Which of the crystals that contain nickel has the wanted maximum atomic spin moment

I looked for a maximum atomic spin moment of 1.0 μB, within 0.1 μB, among 12 crystals that contain nickel. Each candidate was calculated in turn, using PBEsol in FLEUR. From earlier calculations, the candidates have the following densities of states near the Fermi level.

<table>
<tr><th>candidate</th><th>structure</th><th>DOS within 0.2 eV of the Fermi level (states/eV per atom)</th></tr>
<tr><td>FeNi2Pt</td><td>R-3m</td><td>1.041</td></tr>
<tr><td>AlNi6Au</td><td>P4/mmm</td><td>1.199</td></tr>
<tr><td>Co2NiCu</td><td>Cm</td><td>1.079</td></tr>
<tr><td>Co2NiGe</td><td>Heusler</td><td>1.284</td></tr>
<tr><td>NiCu2Pt</td><td>R3m</td><td>0.864</td></tr>
<tr><td>Mn2Ni3Pt3</td><td>P4mm</td><td>1.026</td></tr>
<tr><td>MnNi2Sn</td><td>Heusler</td><td>0.659</td></tr>
<tr><td>FeCoNiPt</td><td>P2/m</td><td>0.874</td></tr>
<tr><td>CoNi2</td><td>C2/m</td><td>1.191</td></tr>
<tr><td>VNiP</td><td>half-Heusler</td><td>0.879</td></tr>
<tr><td>Ni3Pd</td><td>Pmmn</td><td>1.918</td></tr>
<tr><td>ScNi5</td><td>P6/mmm</td><td>1.117</td></tr>
</table>

Among crystals that contain nickel, a higher density of states near the Fermi level mostly goes with a smaller maximum atomic spin moment. That guides the choice here.

I started with Ni3Pd, which gave 0.7 μB. The result was below the target. So I went to a lower density of states near the Fermi level and chose Co2NiGe (1.284 states/eV per atom). That gave 1.0 μB. That matches 1.0 μB within the tolerance. This is the one. It took two runs.